Searching among crystals that contain aluminium for a target minimum direct gap

Task: among 9 crystals that contain aluminium, find one with a minimum direct gap of 6.715 eV to within 0.200 eV. Candidates are calculated one after another with PBE0 in VASP 6.6.1. Before these calculations, all structures had been relaxed with PBE. The candidates with their known mean atomic mass:

| candidate | structure | mean atomic mass (u) |
|---|---|---|
| AlIn4SbP4 | Cm | 73.19 |
| Al2Ga3N5 | I-4m2 | 33.32 |
| Al3InO6 | R3 | 29.18 |
| ScAlBi2O6 | P4/mmm | 58.59 |
| AlSb | zinc blende | 74.37 |
| AlCo4CuSe8 | F-43m | 68.43 |
| ScAlMgO4 | R3m | 22.89 |
| LaSc2AlO6 | R3 | 35.18 |
| YAlO3 | P6_3/mmc | 32.78 |

In earlier results for crystals that contain aluminium, those with a higher mean atomic mass mostly showed a smaller minimum direct gap. So we lean on the mean atomic mass when choosing.

We started with Al3InO6. Its minimum direct gap comes out at 6.047 eV. That falls short. Trying a lower mean atomic mass with ScAlMgO4 (22.89 u) gives 6.626 eV. So this crystal is the one the search was after. Done after two runs.